The band gap of crystals that contain nitrogen and a search for a target value

Which of 12 crystals that contain nitrogen has a band gap of 1.9 eV, within 0.2 eV? Calculations in Quantum ESPRESSO 7.5 with vdW-DF3-opt2 answer this, one candidate after another.

We already have the volume per atom of each candidate from earlier calculations. The values are as follows.

```
candidate,structure,volume per atom (Å³)
ScAl2B3N6,P31m,8.909
Al2PN,P4/mmm,12.607
Al3Ga2InN6,P3m1,11.713
NbN,WC type,10.818
Si5GeN8,I-4,9.992
BN,Fmm2,8.906
H4CN2O,P2_12_12,8.236
BN,zinc blende,5.923
B4AsN3,P-43m,7.790
ZrN,rock salt,11.975
GaAlN2,Cmmm,11.558
ScBN2,P3m1,10.136
```

Earlier results for crystals that contain nitrogen help here. In them, volume per atom and band gap mostly move in opposite directions. The choice of candidate follows from this.

The first candidate is BN (zinc blende). Its band gap comes out at 4.5 eV.

This is above the target. A larger volume per atom should help. BN (Fmm2) has a volume per atom of 8.906 Å³, and its result is 3.3 eV.

A straight line through the last two results puts the target at a volume per atom of about 12.386 Å³. Among the remaining candidates, Al2PN comes nearest, at 12.607 Å³. It gives 0.0 eV.

A linear estimate from the last two results points to a volume per atom of about 10.476 Å³. The closest remaining candidate is ScBN2, with 10.136 Å³. Its result is 2.0 eV.

This crystal meets the target within the tolerance. No further candidates are needed.